This page records a search for the strain along [010] under uniaxial stress that brings the transverse strain of Cs2Tl2Br3Cl3 (Fmm2) to -0.13 % (tolerance 0.03 %), using PBEsol in VASP. Runs are possible at -1.6, -0.8, +0.8 and +1.6 % and at no other settings.

At +1.6 % the result is -0.28 %. The result so far is too low. Since a crystal that is stretched in one direction usually shrinks across it, I moved to -0.8 %, which gives 0.17 %. By a straight line through the two latest results the target lies at about +0.80 %. At +0.8 %, the closest available, I get -0.14 %. That is close enough to -0.13 %, so I ended the search here.